The target here is a lattice parameter a of 3.7971 Å for NiSb (NiAs type), accepted within 0.0070 Å. Runs at different values of the pressure are calculated with PBEsol in the unnamed plane-wave code until one meets it. The set of settings for which runs can be carried out is fixed to 0, 5, 10, 15 and 20 GPa.

A first run is made at 20 GPa. It gives 3.7693 Å.

The next setting follows from the fact that pressure usually shortens the lattice parameters. Since the value so far is too low, the run is made at 15 GPa, and the result is 3.7987 Å. This value matches 3.7971 Å within the tolerance, which ends the search.